Which of the crystals of space group Cm has the mean nearest-neighbour distance we are after?

This example shows how to search 10 crystals of space group Cm for a mean nearest-neighbour distance of 2.642 Å, to within 0.020 Å, by calculating the mean nearest-neighbour distance of one candidate at a time with LDA in CP2K 2026.2. The following table gives the mean atomic mass of each candidate. These values are already known.

```
candidate	mean atomic mass (u)
Ge5C7	37
MgZnHg6Se2S6	103
Al4Ga4P7N	39
AlGa2InAsP3	56
Al2In2BAs5	67
AlGaInAs3	73
Ga4InSb5	100
AlGa5In2As8	75
AlGa3In2P6	54
Al5BP3N3	23
```

Among crystals of space group Cm, a higher mean atomic mass has mostly gone with a larger mean nearest-neighbour distance in earlier results, and this helps us decide what to try next. The first candidate is Al2In2BAs5. Its mean nearest-neighbour distance comes out as 2.326 Å. Since the value is too low, we look for a higher mean atomic mass. Ga4InSb5 has 100 u, and its result is 2.635 Å. This lies within the tolerance, so we have found our crystal after two runs.